This search determines the biaxial strain in the (10-10) plane that brings the band gap of AlGaO3 (R3c) to 4.023 eV, within 0.020 eV. Calculations use PBEsol and are performed in VASP. Runs are available only at the following settings: -1.5, -0.75, 0, +0.75 and +1.5 %.

The first run is made at -0.75 % and gives 3.951 eV. The value is too low, and the direction of change is not yet known. A second run at 0 % gives 3.874 eV.

Assuming a linear dependence between the last two runs gives -1.45 %. The closest setting available, -1.5 %, yields 4.024 eV. This value lies within the tolerance around the target of 4.023 eV, so the search stops here.

Summary of all runs, in the order carried out:

| strain (%) | band gap (eV) |
|---|---|
| -0.75 | 3.951 |
| 0 | 3.874 |
| -1.5 | 4.024 |